**Looking through crystals that contain tin for the required effective electron mass**

My aim is a crystal among 13 crystals that contain tin with an effective electron mass of 0.17 mₑ, give or take 0.01 mₑ. I run PBE calculations in Quantum ESPRESSO for one candidate after another.

Before choosing, I collected the minimum direct gap of each candidate from earlier calculations, as shown in the following table.

```
candidate   structure  minimum direct gap (eV)
Na2SnPbI6        P4/m                     1.12
SiSnC2         P6_3mc                     2.12
Zr2SnN4          Imma                     1.45
Ba2SnS4          Ama2                     2.43
Si2GeSnO8        Immm                     2.18
Ga2Cd3SnO8         Cm                     0.42
Ca3Ti2SnO9       Amm2                     3.08
SnPb2Se4         Ama2                     1.40
Hf2SiSnO8        Cmm2                     2.76
NaLaSn2O6      P4/mmm                     1.90
Cd4SiSnO8       F-43m                     0.47
ZnSnO3            R32                     1.17
Cs2SnI4Br2     I4/mmm                     0.41
```

I used a trend from earlier results for crystals that contain tin. Those with a larger minimum direct gap mostly also have a larger effective electron mass.

1. Starting with Ga2Cd3SnO8, I get 0.14 mₑ for the effective electron mass.
2. The value is below the target. I therefore chose Na2SnPbI6, with its larger minimum direct gap of 1.12 eV, and got 0.15 mₑ.
3. A straight line through the last two results puts the target at a minimum direct gap of about 2.52 eV. Of the remaining candidates, Ba2SnS4 comes nearest (2.43 eV), and it gives 0.50 mₑ.
4. From a linear estimate over the last two runs, the minimum direct gap should be about 1.19 eV. The closest remaining candidate is ZnSnO3 at 1.17 eV, which gives 0.17 mₑ.

This crystal meets the target of 0.17 mₑ, and I stopped the search here.